Task: find which of 12 crystals that contain oxygen has a density of 6.1 g/cm³, within 0.2 g/cm³. The density is calculated for one candidate at a time with PET-MAD-S 1.6 in UPET 0.3.1. Candidates and their known mean atomic masses:

\begin{tabular}{lrr}
\hline
candidate & structure & mean atomic mass (u) \\
\hline
LiLaSO & P4/nmm & 48.48 \\
AlGaO3 & Cm & 28.94 \\
ZrSiGe2O8 & Immm & 32.71 \\
Nb2Pb2O7 & Fd-3m & 64.75 \\
Ca4S3O & Pm-3m & 34.06 \\
LiTaNbAgO6 & R3 & 48.47 \\
Mg3B2O6 & Pnnm & 17.32 \\
TaAlO4 & P-4m2 & 45.32 \\
Sc2O3 & P-3m1 & 27.58 \\
Nb3WO8 & Immm & 49.21 \\
CdAs2O6 & P-31m & 39.81 \\
Mg2GeO4 & I-42d & 26.46 \\
\hline
\end{tabular}

Guiding rule, from earlier results for crystals that contain oxygen: the mean atomic mass and the density mostly rise together, so a higher mean atomic mass points to a higher density.

The first candidate is Mg2GeO4. Its density comes out as 3.6 g/cm³. The result is too low. TaAlO4, with a higher mean atomic mass (45.32 u), follows and gives 7.6 g/cm³. The last two results, joined by a straight line, point to a mean atomic mass of roughly 38.25 u. Next: CdAs2O6 (39.81 u), result 6.0 g/cm³. This crystal meets the target, and no further candidates need to be checked.